For ZnTe (zinc blende), the pressure is sought at which the band gap equals 1.308 eV within 0.020 eV. All runs use PBE in Quantum ESPRESSO. Of all possible settings, only 0, 1, 2 and 4 GPa are covered by calculations.

A first calculation at 0 GPa returns 1.105 eV. Too low a value at the very first setting, which lies at one end of the range, leaves settings on one side only. Of these, 1 GPa is tried next and gives 1.203 eV.

On a straight line through the previous two results the target falls at about 2.1 GPa. Running at 2 GPa, the nearest setting, gives 1.295 eV. That result meets the target of 1.308 eV within the tolerance, so no further runs are needed.